Which of the crystals of space group Pmmn has the wanted minimum optical phonon frequency

Here's a search through 11 crystals of space group Pmmn for a minimum optical phonon frequency of 59.02 cm⁻¹ (tolerance 3.00 cm⁻¹). Each minimum optical phonon frequency is a PET-OMat-S calculation in UPET 0.3.1, done one candidate at a time.

The table below lists the bulk modulus of each candidate, as known from earlier calculations.

| candidate | bulk modulus (GPa) |
|---|---|
| TaVNi4 | 203.39 |
| TiNiSi2 | 139.06 |
| NiPdSi2 | 159.18 |
| Cu3Ag | 123.54 |
| Cu3Bi | 86.83 |
| NbVNi4 | 195.69 |
| Li2VAlO4 | 113.02 |
| Cu3Pb | 70.42 |
| CoCu | 165.99 |
| ZrTiC2 | 223.77 |
| Ni3Ru | 187.79 |

For crystals of space group Pmmn, earlier results suggest that those with a higher bulk modulus mostly have a higher minimum optical phonon frequency too. That helps narrow down which candidate to try.

I started with Cu3Ag, which gives 71.52 cm⁻¹.

Too high. Moving to a lower bulk modulus, the next candidate is Cu3Bi (86.83 GPa), which gives 58.00 cm⁻¹.

It's within the tolerance, so this is the one. Total: two runs.